**Determination of the pressure at which AlBP2 (P-4m2) attains a specified lattice parameter a**

This entry determines, by calculations with r2SCAN in GPAW 26.7.0, the pressure that brings the lattice parameter a of AlBP2 (P-4m2) to 3.3241 Å within 0.0090 Å. Results can be obtained at 0, 5, 10, 15 and 20 GPa and at no other setting.

The search begins at 0 GPa, which gives 3.4919 Å. Given that pressure usually shortens the lattice parameters, a value that is too high points towards 10 GPa. The run at that setting gives 3.3955 Å. Further along in the same direction, at 15 GPa, the result is 3.3559 Å. The straight line through the two most recent results meets the target at about 19.0 GPa. The nearest possible setting is 20 GPa, and it gives 3.3203 Å. The result meets the target within the tolerance, and the search stops here, after four runs.

Table of runs, in order of execution:

<table>
<tr><th>pressure (GPa)</th><th>a (Å)</th></tr>
<tr><td>0</td><td>3.4919</td></tr>
<tr><td>10</td><td>3.3955</td></tr>
<tr><td>15</td><td>3.3559</td></tr>
<tr><td>20</td><td>3.3203</td></tr>
</table>